To find a crystal with a change in volume per atom of 0.496 % (tolerance 0.100 %) among 13 point defects in crystals that contain hafnium, we calculated candidates individually with rVV10 in the unnamed plane-wave code. The distance to the site's neighbours of each candidate, known from earlier calculations, is listed in the following table.

| candidate | crystal structure | defect | mean distance to neighbours (Å) |
|---|---|---|---|
| Hf3Te2 | I4/mmm | 10% S | 2.6746 |
| Hf3Te4S2 | P3m1 | As-doped, cell of 36 atoms | 2.6488 |
| Hf3WSe8 | Pmm2 | P-doped, cell of 24 atoms | 2.5490 |
| Zr2Hf3Se7S3 | P3m1 | Br-doped, cell of 45 atoms | 2.8759 |
| ZrHfTiS6 | P3m1 | P-doped, cell of 36 atoms | 2.5900 |
| ZrHfO4 | P-4m2 | 12.5% Y | 2.2624 |
| HfS2 | CdI2 type | Ru-doped, cell of 27 atoms | 2.4760 |
| HfTiSe2S2 | P3m1 | Te-doped, cell of 24 atoms | 2.8882 |
| Hf2Te3Se | P3m1 | Bi-doped, cell of 24 atoms | 3.2359 |
| HfWTe2S2 | P3m1 | Bi-doped, cell of 24 atoms | 2.9419 |
| Zr2Hf3SeS9 | Cm | As-doped, cell of 30 atoms | 2.6959 |
| HfSnSeS3 | P3m1 | As-doped, cell of 24 atoms | 2.7659 |
| Hf2SnSe3S3 | P3m1 | In-doped, cell of 36 atoms | 2.6606 |

Among point defects in crystals that contain hafnium, a larger distance to the site's neighbours has mostly gone with a larger change in volume per atom in earlier results. The search was guided by this relation.

Starting with As-doped HfSnSeS3, we obtain a change in volume per atom of -0.530 %. Next, Te-doped HfTiSe2S2 was chosen for its larger distance to the site's neighbours of 2.8882 Å, since the previous value was too low. It yields 2.849 %. Assuming a linear relation between the last two points, the target corresponds to a distance to the site's neighbours of roughly 2.8030 Å. Among the candidates left, Br-doped Zr2Hf3Se7S3 is closest at 2.8759 Å, and it yields 0.524 %. With this result within the tolerance, the crystal meets the target of 0.496 %, and no further candidates were examined.